Density of Si7Sn9 (P3m1) against biaxial strain in the (0001) plane, aiming for a target value

Runs with r2SCAN in VASP are used to pin down the biaxial strain in the (0001) plane at which the density of Si7Sn9 (P3m1) equals 4.73 g/cm³, to within 0.01 g/cm³. For reference, the available settings are -1.5, -0.75, 0, +0.75 and +1.5 %, and no others.

Starting at 0 %, the result is 4.67 g/cm³. Because stretching a crystal usually lowers its density, and the current value is too low, -1.5 % is the setting to try next. It gives 4.78 g/cm³. Drawing a straight line through the last two points puts the target near -0.82 %. We run the nearest available setting, -0.75 %, and get 4.73 g/cm³. That is near enough to 4.73 g/cm³. Search finished after three runs.

For the record, every run described above, oldest first:

```
strain (%)  density (g/cm³)
0                      4.67
-1.5                   4.78
-0.75                  4.73
```